## Search for a target band gap among crystals that contain aluminium

The aim is to find which of 13 crystals that contain aluminium has a band gap of 5.286 eV, within 0.200 eV. The band gap is calculated for one candidate at a time with rSCAN in GPAW 26.7.0. The crystal structures had been relaxed with PBEsol before these calculations.

Known values of mean atomic mass for each candidate are given in the table.

<table>
<tr><th>candidate</th><th>mean atomic mass (u)</th></tr>
<tr><td>LaYScAlO6 (I-4)</td><td>40</td></tr>
<tr><td>AlGa (Cm)</td><td>48</td></tr>
<tr><td>ScAl2InO6 (R3)</td><td>31</td></tr>
<tr><td>AlAg (WC type)</td><td>67</td></tr>
<tr><td>InAlN2 (P-4m2)</td><td>42</td></tr>
<tr><td>Al2O3 (C2/m)</td><td>20</td></tr>
<tr><td>Al8AsP7 (Cm)</td><td>32</td></tr>
<tr><td>ScAl (CsCl type)</td><td>36</td></tr>
<tr><td>Zr4AlCd (P-6m2)</td><td>84</td></tr>
<tr><td>GaAlN2 (P4/mmm)</td><td>31</td></tr>
<tr><td>AlGa3In2As6 (P31m)</td><td>76</td></tr>
<tr><td>AlGa2InSb4 (P3m1)</td><td>96</td></tr>
<tr><td>Al7Ni (P-6m2)</td><td>31</td></tr>
</table>

For crystals that contain aluminium, earlier results indicate that the band gap is mostly smaller when the mean atomic mass is higher. This rule guided the next choice.

Starting with Al8AsP7, the calculated band gap is 0.818 eV. Because the result is too low, Al2O3 is calculated next, as its mean atomic mass of 20 u is lower. It gives 5.376 eV. This is the crystal being searched for, and the search ends after two runs.